We search 9 crystals that contain magnesium for one whose effective electron mass equals 0.19 mₑ within 0.01 mₑ. Each candidate requires a calculation with PBEsol, carried out in VASP 6.6.1. Values of the minimum direct gap from earlier calculations are available for all candidates and are listed below.

```
candidate           minimum direct gap (eV)
CaMg2AsP (P3m1)                         2.0
K2BaMgP2O8 (P-3m1)                      5.5
Mg3CdI2N2 (Cmm2)                        1.1
MgZnAl3GaO8 (R3m)                       3.9
Mg2HfSiO6 (Cc)                          4.8
CsRbMg2F6 (P4/mmm)                      7.1
MgCd4SeS4 (R3m)                         0.8
Mg3Al2S6 (R3)                           2.9
Mg4Si3GeN8 (P1)                         4.0
```

Among crystals that contain magnesium, a larger minimum direct gap has mostly been found together with a larger effective electron mass in earlier results. The search makes use of this.

The calculation for Mg2HfSiO6, the first candidate, yields 0.44 mₑ. Too high. We move to a smaller minimum direct gap and take MgCd4SeS4, whose minimum direct gap is 0.8 eV. The result is 0.13 mₑ. A straight line through the last two results puts the target at a minimum direct gap of about 1.6 eV. Of the remaining candidates, CaMg2AsP comes nearest (2.0 eV), and it gives 0.38 mₑ. From the last two results, a linear estimate places the target near a minimum direct gap of 1.1 eV. Mg3CdI2N2, with 1.1 eV, is the nearest candidate left and gives 0.26 mₑ. After four runs, the search ends without a match. The results so far, together with the rule that guided the search, place the wanted crystal at a minimum direct gap between 0.8 eV and 1.1 eV, yet none of the remaining candidates falls within that interval. The closest result was obtained for MgCd4SeS4, at 0.13 mₑ.